We sought the share of Al replaced by In at which the band gap of AlN (rock salt) reaches 1.83 eV within 0.20 eV, using PBE+D3 calculations in VASP. Calculations are available only at the following settings: 0, 25, 50, 75 and 100 %.

The first run, at 75 %, gives 0.48 eV. The result is too low. Because one run does not reveal the trend, a further calculation at 50 % was carried out, giving 1.20 eV. A straight line through the last two runs reaches the target at about 28 %. The nearest available setting, 25 %, gives 1.94 eV. This lies within the tolerance of the target value, and the search therefore stops here.